Task: search 10 crystals that contain nickel for a degree of spin polarisation near the Fermi level of 94.8 % within 2.0 %, running rSCAN in GPAW for one candidate at a time. The structures had been relaxed beforehand with a different method, PBEsol.

The mean atomic mass of each candidate is already known:

| candidate | structure | mean atomic mass (u) |
|---|---|---|
| FeNi3 | Cu3Au type | 58.0 |
| NiCu | P3m1 | 61.1 |
| VNiSi | half-Heusler | 45.9 |
| NiO | zinc blende | 37.3 |
| Ni2Pd | CdI2 type | 74.6 |
| Fe2Ni | Cmme | 56.8 |
| FeCoNiPt | Pmmm | 92.1 |
| NiPt3 | Cu3Au type | 161.0 |
| CoNiPtRu | Pmmm | 103.4 |
| FeNiPt2 | P4/mmm | 126.2 |

For crystals that contain nickel, earlier results show that those with a higher mean atomic mass mostly have a lower degree of spin polarisation near the Fermi level, so the choice follows mean atomic mass.

First, NiPt3. Its degree of spin polarisation near the Fermi level comes out as 45.1 %. This is too low, so a crystal with a lower mean atomic mass comes next: Ni2Pd, with a mean atomic mass of 74.6 u. It gives 75.5 %. The result is below the target, so we move to a lower mean atomic mass and take VNiSi, at 45.9 u. Result: 94.8 %. Its value matches 94.8 % within the tolerance, so this is the crystal looked for.